Search for a target elastic constant C44 among crystals that contain germanium

Among 12 crystals that contain germanium, we searched for one with an elastic constant C44 of 47 GPa to within 5 GPa. Each candidate was calculated in turn with LDA as implemented in CP2K 2026.2. Previous calculations give the volume per atom of all candidates. They are summarised in the table that follows.

```
candidate          volume per atom (Å³)
MgGeN2 (P3m1)                      11.7
ZnGeSb2 (I-42d)                    27.3
Ge2SeS (P4/mmm)                    19.8
Ge5Sn2C (R3m)                      21.4
GeC (zinc blende)                  11.4
GeBi2Te2S2 (R3m)                   26.8
GaTlGe2Te2 (R3m)                   28.6
GePbC2 (P-4m2)                     14.0
GePb2 (fluorite)                   28.3
CoGe (CsCl type)                   11.6
GeC (P3m1)                         11.4
Al2GeSe (I-42d)                    23.0
```

In earlier results for crystals that contain germanium, crystals whose volume per atom is larger mostly have a lower elastic constant C44. We rely on this trend when selecting candidates.

We started with GeC (zinc blende), which gave 212 GPa. The last result exceeded the target. We therefore moved to a larger volume per atom and calculated GePb2 (28.3 Å³), obtaining 3 GPa. From the last two results, a linear estimate puts the target at a volume per atom of roughly 24.7 Å³. Among those left, Al2GeSe is nearest with 23.0 Å³. It yielded 43 GPa. It is therefore the crystal that was looked for. The search required three runs.